For Ni8Si7Ge (Pm), the biaxial strain in the (100) plane is varied until the in-plane stress equals -8.93 GPa within 0.70 GPa. Each run is an r2SCAN calculation in VASP 6.6.1. The accessible settings are limited to -3, -1.5, +1.5 and +3 %.

Run 1 at +3 %: 5.46 GPa. Status: too high. Because more stretching needs more tensile stress, the search moves to -1.5 %, which yields -4.37 GPa.

From a straight line through the two latest results, the target falls at roughly -3.6 %. The closest available setting is -3 %. It yields -8.74 GPa. This satisfies the tolerance, so no further runs are needed. Total: three runs.